Question: which of 9 point defects in crystals that contain zinc has a maximum gap near the Fermi level of 0.326 eV, within 0.080 eV? The maximum gap near the Fermi level is calculated with PBEsol in GPAW, one candidate at a time.

The candidates and their distance to the site's neighbours, taken from earlier calculations:

| candidate | crystal structure | defect | mean distance to neighbours (Å) |
|---|---|---|---|
| ZnTe | P6_422 | 8.33% Bi | 2.6677 |
| Zn4Te3Se | Amm2 | 6.25% Ga | 2.6924 |
| Zn4SiGeO8 | P3m1 | N-doped, cell of 28 atoms | 1.7226 |
| Zn5Cd3S8 | P3m1 | 4.17% Cl | 2.6265 |
| ZnCd3Se4 | P-43m | Ag-doped, cell of 32 atoms | 2.5784 |
| ZnS | zinc blende | 25% Br | 2.8823 |
| MgZnGe2O6 | R3 | Sb-doped, cell of 40 atoms | 2.0513 |
| KZnF3 | cubic perovskite | 25% Ga | 2.0470 |
| Zn2SeS | P6_3mc | 12.5% P | 2.2958 |

Among point defects in crystals that contain zinc, a larger distance to the site's neighbours mostly goes with a smaller maximum gap near the Fermi level, according to earlier results. The choice of the next candidate follows this trend. The search begins with Sb-doped MgZnGe2O6, for which the calculated maximum gap near the Fermi level is 2.425 eV. The value is above the target. The next candidate, Zn4Te3Se with 6.25% Ga, has a larger distance to the site's neighbours (2.6924 Å) and gives 0.534 eV. This is too high, so a crystal with a larger distance to the site's neighbours is next: ZnS with 25% Br, with a distance to the site's neighbours of 2.8823 Å. It gives 0.333 eV. This meets the target within the tolerance, and the search among the crystals ends here.